**Finding the biaxial strain in the (111) plane that gives AlN (zinc blende) a chosen minimum direct gap**

The goal here is to find the biaxial strain in the (111) plane at which AlN (zinc blende) has a minimum direct gap of 3.60 eV, within 0.03 eV. We answer this with PBE, using SIESTA. The set of allowed settings is limited to 0, +0.75, +1.5 and +2.25 %.

A first calculation at 0 % yields 4.14 eV. The first run used a setting at one end of the range, and its value came out too high. Only settings on one side remain, so the next run uses +0.75 %. It gives 3.97 eV.

If we draw a straight line through the last two results, it meets the target at roughly +2.38 %. We use the closest setting, +2.25 %, and obtain 3.62 eV. That is close enough to 3.60 eV, and no further runs are needed.